This section searches 11 crystals of space group Pnma that contain oxygen for a density of 7.6 g/cm³ ± 0.2 g/cm³. Calculations use PET-MAD-S 1.6 in UPET 0.3.1, one candidate at a time. Mean atomic mass is already known for each candidate:

| candidate | mean atomic mass (u) |
|---|---|
| CdSnO3 | 55.8 |
| TiO2 | 26.6 |
| HfO2 | 70.2 |
| LaLuO3 | 72.4 |
| WSbO5 | 55.1 |
| WPO5 | 42.1 |
| TaAsO5 | 48.0 |
| LaTiO3 | 47.0 |
| WAsO5 | 48.4 |
| SrZrO3 | 45.4 |
| MgSiO3 | 20.1 |

Among crystals of space group Pnma that contain oxygen, a higher mean atomic mass has mostly gone with a higher density in earlier results, and the search uses this.

Candidate 1: HfO2, result 11.8 g/cm³. Since the value is above the target, SrZrO3 is chosen for its lower mean atomic mass (45.4 u). Result: 5.4 g/cm³. A straight line through the last two results puts the target at a mean atomic mass of about 53.9 u. Of the candidates left, WSbO5 comes nearest, at 55.1 u, and it gives 5.5 g/cm³. The result falls short of the target. The next choice, CdSnO3, has a higher mean atomic mass of 55.8 u and gives 7.6 g/cm³. The crystal sought has been found, after four runs.